# Selection of a crystal from crystals that contain scandium by its minimum direct gap

Which of 13 crystals that contain scandium has a minimum direct gap of 4.186 eV, within 0.100 eV? This was determined by calculating the minimum direct gap of one candidate at a time in the unnamed code with r2SCAN.

From earlier calculations, formation energy is available for every candidate and is given in the table below.

```
candidate,formation energy (eV/atom)
ScInO3 (R32),-2.81
Sc2AlGaO6 (P-6m2),-3.27
MgSc2GeO6 (P2_1/c),-3.07
YSc2InN4 (I4/mmm),-1.49
Sc2AlBiO6 (P-6m2),-2.75
LaScO3 (P3m1),-3.60
LaScO3 (R-3c),-3.82
ScGaO3 (R-3),-2.92
Y2ScInN4 (Cm),-1.47
ScAlSb2O6 (R3m),-2.39
YSc3BN5 (R3m),-1.28
YSc3AlN5 (R3m),-1.89
ScZrTaO6 (P4_2nm),-3.54
```

Among crystals that contain scandium, minimum direct gap mostly falls as formation energy rises according to earlier results. This trend was used to pick the next candidate.

For YSc2InN4, taken as the first candidate, 1.065 eV is obtained. Too low a value is obtained, so the search moves to a lower formation energy. Sc2AlGaO6, at -3.27 eV/atom, gives 4.040 eV. A linear estimate from the last two results places the target near a formation energy of -3.36 eV/atom. The closest remaining candidate is ScZrTaO6, at -3.54 eV/atom, which gives 3.931 eV. Against expectation from formation energy, the result for ScZrTaO6 is further off. Thus formation energy is not all that counts, and the search proceeds. As the result is below the target, LaScO3 (P3m1) was chosen next for its lower formation energy (-3.60 eV/atom). This gives 4.170 eV. This crystal meets the tolerance and is the one that was looked for.